## Dependence of the density of GaPSe4 (I-4) on biaxial strain in the (001) plane

The question addressed was at what biaxial strain in the (001) plane the density of GaPSe4 (I-4) would be 4.13 g/cm³, with a tolerance of 0.01 g/cm³. It was answered by a series of PBE calculations in Quantum ESPRESSO. Only the settings -3.6, -2.4, -1.2 and 0 % were accessible to the calculations.

The search began at -1.2 %, where the result was 4.18 g/cm³.

The current value was too high, and because stretching a crystal usually lowers its density, the search turned to the side this implied. At 0 % the result was 4.13 g/cm³.

The value was within the tolerance, so the search concluded after two runs.